The task is to determine the biaxial strain in the (001) plane that brings the strain normal to the plane of MgO (rock salt) to −1.0 %, allowing a deviation of 0.1 %. Each run is a PBE calculation in VASP. Consider only -1.6, -0.8, +0.8 and +1.6 %, since runs at any other setting are not possible here.

At −1.6 %, the calculation yields 1.1 %. The value so far is too high. Since a crystal that is stretched in a plane usually gets thinner across it, the next setting is +0.8 %. It gives −0.5 %. A linear estimate based on the last two runs gives about +1.55 %. At +1.6 %, the nearest available setting, the result is −1.0 %. The value is accepted. In total, three runs were made.